**The band gap of SnS2 (CdI2 type) as a function of number of layers: locating a target value**

For SnS2 (CdI2 type), we look for the number of layers that gives a band gap of 1.625 eV, accepting a deviation of 0.010 eV. The runs are done with the unnamed code at the r2SCAN level. Structural relaxation was done beforehand, with rVV10. Keep in mind that calculations are possible at 1, 2, 3 and 4 layers and at no other settings.

The first run, at 1 layer, gives 1.821 eV.
The first run used a setting at one end of the available range, and its result came out too high. Only settings on one side are left to try, so the next run uses 3 layers. It gives 1.625 eV.
That is close enough to the target, and no further run is needed.